Here is the question. At which share of Ge replaced by C does the lattice parameter b of SiGe (Pm) reach 3.142 Å, within 0.050 Å? We answer it with PBE calculations in GPAW. The catch is that runs exist for 0, 12.5, 50, 87.5 and 100 % and for nothing in between.

The first run is at 50 %. It gives 3.507 Å.
That is too high. One run does not tell us which way to go, so we try 100 %. It gives 3.019 Å.
A linear estimate from the last two points puts the target near 87 %. We run at 87.5 %, the closest available setting. That gives 3.154 Å.
That result falls inside the tolerance. The search ends here, with three runs in total.